Calculations with TPSS, run in VASP, were used to find the thickness of a film with (110) faces that brings the band gap of ZnSe (zinc blende) to 1.93 eV, allowing a deviation of 0.01 eV. All structures were first relaxed with r2SCAN, and the properties were then calculated on those geometries. Calculations for this entry are available only at 6, 8, 10 and 12 Å.

At 8 Å, the starting point, the calculation yields 2.12 eV. Since the result is too high and one run cannot indicate the direction, 10 Å is tried next, with the result 2.01 eV. The direction is right but the distance too short. At 12 Å, further along, the value comes out at 1.93 eV. The result lies within the allowed deviation from the target, so the search ends after three runs.